Tuning the density of Sr2MgTeO6 (P4/mmm) by pressure

The question here concerns Sr2MgTeO6 (P4/mmm): for what pressure is its density equal to 5.739 g/cm³, within 0.010 g/cm³? I address it with r2SCAN+D4, as implemented in VASP 6.6.1. The available data are limited to the settings 0, 2, 4 and 6 GPa.

I started the search at 0 GPa, where the value comes out as 5.486 g/cm³.

The search has so far produced a value that is too low. As pressure raises the density, the setting to try next is 4 GPa. Its result is 5.661 g/cm³.

On a linear estimate from the last two runs, the target lies at about 5.8 GPa. The next run was therefore at 6 GPa, which is as close as the settings allow, and it gives 5.741 g/cm³.

That is close enough to 5.739 g/cm³, and the search is complete.